**Setting the effective electron mass of ZnCd3Se4 (I-42m) by variation of number of layers**

Calculations (PBE+D3(BJ), VASP) are used to find at which number of layers the effective electron mass of ZnCd3Se4 (I-42m) equals 0.15 mₑ, to within 0.01 mₑ. Runs are possible only at the following settings: 1, 2, 3 and 5 layers.

A first run at 3 layers gives 0.18 mₑ. The value is above the target. A second run at 5 layers is made to find the direction and gives 0.14 mₑ. This falls within the tolerance, so no further settings were tried.